**Looking through crystals of space group P6/mmm that contain germanium for the right formation energy**

Here the task was to find, among 8 crystals of space group P6/mmm that contain germanium, a crystal with a formation energy of -0.455 eV/atom (tolerance 0.020 eV/atom). We worked through them one by one with PBEsol calculations in Quantum ESPRESSO. The mean atomic mass of every candidate was already known and was listed as follows.

| candidate | mean atomic mass (u) |
|---|---|
| La2Zn3Ni4Ge3 | 77.2 |
| TiGe2 | 64.4 |
| NbFe6Ge6 | 66.4 |
| LaRu3SiGe | 90.5 |
| La2Zn3Pd4Ge3 | 93.1 |
| TiCo6Ge6 | 64.4 |
| FeGe | 64.2 |
| LaIr3SiGe | 136.0 |

Among crystals of space group P6/mmm that contain germanium, earlier results showed a higher mean atomic mass mostly going with a lower formation energy, and that guided which candidate we picked.

1. We started with TiGe2, which gave -0.168 eV/atom.
2. Since the result was above the target, we moved to a higher mean atomic mass and took LaRu3SiGe (90.5 u), which gave -0.543 eV/atom.
3. Going by a straight line through the two latest results, we wanted a mean atomic mass near 84.4 u. That pointed to La2Zn3Ni4Ge3, with 77.2 u, which gave -0.442 eV/atom.

So this crystal was the one, and the search ended.